Using GPAW 26.7.0 with PBEsol, we calculate the ionisation energy of 13 films with (100) faces one at a time until one comes within 0.090 eV of 4.607 eV. Earlier calculations give the band gap of each candidate, as listed below.

\begin{tabular}{lrrr}
\hline
candidate & crystal structure & film & band gap (eV) \\
\hline
YSc2InN4(100) & I-4m2 & 6.9 Å & 0.88 \\
NbNO(100) & I4\_1md & 3.9 Å & 1.84 \\
NbSi2BiO8(100) & I-4m2 & 3.4 Å & 1.19 \\
Al3BiAs2(100) & I-4m2 & 8.3 Å & 0.39 \\
PtGeSe(100) & Pca2\_1 & 6.0 Å & 0.87 \\
Cs5Br4Cl(100) & I4/m & 16.9 Å & 4.08 \\
AlInTl2Se4(100) & I-42m & 12.0 Å & 0.73 \\
Na5Br2Cl3(100) & C2/m & 4.5 Å & 4.67 \\
Bi2SO2(100) & I4/mmm & 7.6 Å & 1.60 \\
ZnCd2S3(100) & C2 & 18.0 Å & 1.54 \\
SiO2(100) & Pna2\_1 & 5.1 Å & 5.68 \\
Si2Ge3Sn(100) & Pmn2\_1 & 4.0 Å, H-capped & 1.93 \\
SiGe(100) & I-4m2 & 7.8 Å, H-capped & 1.03 \\
\hline
\end{tabular}

For films with (100) faces, a larger band gap has mostly gone along with a higher ionisation energy in earlier results. That trend guides which candidate to try. Our first calculation, for AlInTl2Se4(100), yields 5.654 eV. Too high, so a smaller band gap is called for. The next choice is Al3BiAs2(100), at 0.39 eV, and it yields 4.618 eV. So this crystal is the one sought, found in two runs.